Biaxial strain in the (11-20) plane required for a target mean nearest-neighbour distance in Mg2SeS (R-3m)

The biaxial strain in the (11-20) plane at which the mean nearest-neighbour distance of Mg2SeS (R-3m) reaches 2.6733 Å, within 0.0020 Å, is sought by calculations with PET-OMat-S in UPET. Only the settings -2.4, -1.2, 0, +1.2 and +2.4 % are available for runs.

The first run, at -2.4 %, gives 2.5987 Å. The value obtained so far is too low. Since stretching a crystal usually moves its atoms apart, -1.2 % was run next, and 2.6323 Å was obtained. A straight line through the last two runs reaches the target at about +0.3 %. The nearest available setting, 0 %, gives 2.6660 Å. The direction of the last step was correct, though not sufficient. At +1.2 %, further along, 2.6721 Å is obtained. The search is concluded after four runs. The setting +1.2 % gives 2.6721 Å, which meets the target of 2.6733 Å.